## Matching a target substitution energy within a set of fluorine-doped crystals that contain carbon

In this exercise, we search 11 fluorine-doped crystals that contain carbon for one with a substitution energy of -1.237 eV, to within 0.090 eV. Each candidate is calculated separately with SevenNet-0 in SevenNet 0.13.0.

From earlier calculations we already know the change in volume per atom of every candidate. Here they are:

| candidate | crystal structure | defect | change in volume (%) |
|---|---|---|---|
| Zr2Ti2CN3 | R-3m | F-doped, cell of 32 atoms | 1.3 |
| Zr2Ta5C7 | R-3m | F-doped, cell of 42 atoms | 1.0 |
| ZrTiCN | R3m | F-doped, cell of 28 atoms | 1.5 |
| HfTaC2 | P4/mmm | F-doped, cell of 32 atoms | 0.6 |
| TiTaCN | R3m | F-doped, cell of 28 atoms | 1.2 |
| ZrHfC2 | R-3m | F-doped, cell of 28 atoms | 0.5 |
| Ti4CN3 | Pm-3m | F-doped, cell of 32 atoms | 1.0 |
| Si2C3 | I-4m2 | F-doped, cell of 50 atoms | 0.6 |
| HfTiC2 | P4/mmm | F-doped, cell of 32 atoms | 0.1 |
| Hf2Ta3NbC6 | Pm | F-doped, cell of 24 atoms | 1.2 |
| Hf4BC3 | Pm-3m | F-doped, cell of 32 atoms | -0.4 |

Earlier results for fluorine-doped crystals that contain carbon show that those with a larger change in volume per atom mostly have a higher substitution energy. We use this to guide the choice.

Starting with F-doped ZrHfC2, we get a substitution energy of -3.325 eV.

Since we are below the target, we move to a larger change in volume per atom and try F-doped ZrTiCN, with a change in volume per atom of 1.5 %. This gives -1.248 eV.

The result is within the tolerance, and this crystal is the one the search was after.